# Density of Ga3InSe4 (P3m1) as a function of strain along [11-20] under uniaxial stress

Ga3InSe4 (P3m1): the strain along [11-20] under uniaxial stress that gives a density of 5.191 g/cm³ within 0.007 g/cm³ is sought. Each run uses revPBE+D3(BJ) in SIESTA. We can compute at -2.4, -1.2, 0, +1.2 and +2.4 %, and at no setting in between.

Starting at 0 %: 5.139 g/cm³. Current result: too low. Because stretching a crystal usually lowers its density, -1.2 % is the setting to try next. The run gives 5.170 g/cm³. A straight line through the last two runs reaches the target near -2.0 %. Nearest available setting -2.4 % gives 5.207 g/cm³. No setting meets the target. -2.4 % and -1.2 % are neighbours, and 5.191 g/cm³ lies between their results, but neither result is within tolerance. The closest is -2.4 % at 5.207 g/cm³. A straight line between the two results reaches 5.191 g/cm³ at about -1.9 %.